Among 13 crystals that contain yttrium, the aim is to find one with an effective electron mass of 0.78 mₑ, within 0.03 mₑ, by calculating the effective electron mass with LDA in CP2K for one candidate after another. Before these calculations, the structures were relaxed with another method, PBEsol. Listed below is the band gap of each candidate, taken from earlier calculations.

<table>
<tr><th>candidate</th><th>structure</th><th>band gap (eV)</th></tr>
<tr><td>YAlO3</td><td>Imma</td><td>4.29</td></tr>
<tr><td>LaYScBiO6</td><td>Pm</td><td>1.81</td></tr>
<tr><td>Y5InN6</td><td>C2/m</td><td>0.50</td></tr>
<tr><td>LaYGa2O6</td><td>P4/mmm</td><td>2.86</td></tr>
<tr><td>YAlIn2N4</td><td>P3m1</td><td>0.83</td></tr>
<tr><td>Y2AlGaO6</td><td>R3</td><td>4.85</td></tr>
<tr><td>YSc3AlInN6</td><td>Pmm2</td><td>0.70</td></tr>
<tr><td>YAlGa2N4</td><td>P-42m</td><td>1.51</td></tr>
<tr><td>YInN2</td><td>P2_1/m</td><td>0.70</td></tr>
<tr><td>Y3InN4</td><td>I4/mmm</td><td>0.75</td></tr>
<tr><td>YSc3B2N6</td><td>Cm</td><td>1.99</td></tr>
<tr><td>RbYO2</td><td>R-3m</td><td>3.39</td></tr>
<tr><td>YSc3Al2N6</td><td>C2/m</td><td>0.35</td></tr>
</table>

The choice is guided by earlier results for crystals that contain yttrium: in these, a larger band gap mostly comes with a larger effective electron mass.

Calculated first, LaYGa2O6 gives 0.46 mₑ.

Next, because the value is too low, comes YAlO3, whose band gap of 4.29 eV is larger. Its result is 0.77 mₑ.

Since this is within the tolerance of the target value, this crystal is the one that was looked for, found after two runs.